In this part we want to find which of 12 crystals that contain aluminium has a minimum direct gap of 2.36 eV, within 0.09 eV. The minimum direct gap is calculated for one candidate at a time with PBE in FLEUR MaX-R8.1. For the crystal structures we relied on a previous relaxation done with PBEsol. The table below lists the mean atomic mass of each candidate, which we already know.

<table>
<tr><th>candidate</th><th>structure</th><th>mean atomic mass (u)</th></tr>
<tr><td>Sc3Al2N5</td><td>Immm</td><td>25.89</td></tr>
<tr><td>AlIn2N3</td><td>C2/c</td><td>49.77</td></tr>
<tr><td>YAl2GaN4</td><td>P-42m</td><td>33.58</td></tr>
<tr><td>AlGa2P3</td><td>I-4m2</td><td>43.23</td></tr>
<tr><td>AlGaSbAs</td><td>P3m1</td><td>73.35</td></tr>
<tr><td>Al3GaSb4</td><td>Amm2</td><td>79.71</td></tr>
<tr><td>Al2GaSb2As</td><td>I-4m2</td><td>73.69</td></tr>
<tr><td>LaAlO3</td><td>P3m1</td><td>42.78</td></tr>
<tr><td>GaAlSb2</td><td>P-4m2</td><td>85.06</td></tr>
<tr><td>AlN</td><td>WC type</td><td>20.49</td></tr>
<tr><td>Ga3AlN4</td><td>P3m1</td><td>36.52</td></tr>
<tr><td>AlN</td><td>zinc blende</td><td>20.49</td></tr>
</table>

Earlier results for crystals that contain aluminium show that those with a higher mean atomic mass mostly have a smaller minimum direct gap. We used this to guide which candidate to try. We started with AlGa2P3, which gives 1.79 eV. This is too low, so next we tried a crystal with a lower mean atomic mass: YAl2GaN4, whose mean atomic mass is 33.58 u. It gives 2.58 eV. The linear estimate from the last two results is a mean atomic mass of about 36.27 u. We chose Ga3AlN4, the nearest of those left at 36.52 u, and got 2.36 eV. This crystal fits the target of 2.36 eV, and the search ends after three runs.